Finding the biaxial strain in the (001) plane that gives ZrTiO4 (I-4m2) a chosen maximum zone-centre phonon frequency without LO shift

Our question concerns ZrTiO4 (I-4m2): which biaxial strain in the (001) plane yields a maximum zone-centre phonon frequency without LO shift of 665.67 cm⁻¹ within 3.00 cm⁻¹? We proceed by running PBE calculations in VASP 6.6.1. Since calculations could be done at -1.6, -0.8, 0, +0.8 and +1.6 % only, the question must be answered among these values.

The search opens with a run at 0 %, which gives 635.25 cm⁻¹.
Too low so far. Since one run alone does not show which way to go, a second one follows at −1.6 %, yielding 667.58 cm⁻¹.
This lies within the tolerance, so 665.67 cm⁻¹ counts as reached after two runs in total.